Which of 14 crystals that contain germanium has an effective hole mass of 0.64 mₑ, within 0.08 mₑ? To find out, the effective hole mass is calculated for one candidate at a time with GLLB-SC in GPAW 26.7.0. It should be kept in mind that the geometries come from a prior relaxation with r2SCAN.

The minimum direct gap of every candidate is already known from earlier calculations, as the following table shows.

```
candidate         minimum direct gap (eV)
Hf2SiGeO8 (Cmm2)                     5.35
Si5Ge (Pmma)                         1.11
Si7GeC8 (P3m1)                       4.48
Si9Ge (I-4)                          1.69
K2Hg3Ge2S8 (C2)                      3.32
HfTiGe2O8 (C2/m)                     3.52
Ge5Te4S (Cm)                         1.05
Si2Ge3Sn (Imm2)                      0.84
GeSnN2 (Ima2)                        2.08
TlGeI3 (R3m)                         1.57
HfGe5N8 (R-3m)                       2.00
Si5Ge (P-3m1)                        1.51
Si13Ge (Cm)                          1.21
TiSi2GeO8 (P-1)                      3.87
```

The choice of candidates is guided by what earlier results show for crystals that contain germanium, namely that those with a larger minimum direct gap mostly have a larger effective hole mass. The first candidate is TiSi2GeO8, and its effective hole mass comes out as 1.62 mₑ. Since the value lies above the target, we turn to a crystal with a smaller minimum direct gap, namely GeSnN2 with 2.08 eV, and obtain 0.60 mₑ. Because this result meets the target of 0.64 mₑ within the tolerance, this crystal is the one the search was after.